Finding the strain along [0001] under uniaxial stress that gives InAlN2 (P3m1) a chosen band gap

What strain along [0001] under uniaxial stress gives InAlN2 (P3m1) a band gap of 1.02 eV, within 0.01 eV? LDA calculations in Elk provide the answer. These calculations use structures previously relaxed with PBEsol. Calculations are available only at -1.5, -0.75, 0, +0.75 and +1.5 %.

Starting at −0.75 %, the value is 1.07 eV. This is too high, and one run does not show which way to go, so a second run follows at −1.5 %. It gives 1.13 eV. Through the last two results, a straight line meets the target at about −0.12 %, so the next run is at 0 %. It gives 1.01 eV. This meets the target of 1.02 eV within the tolerance after three runs.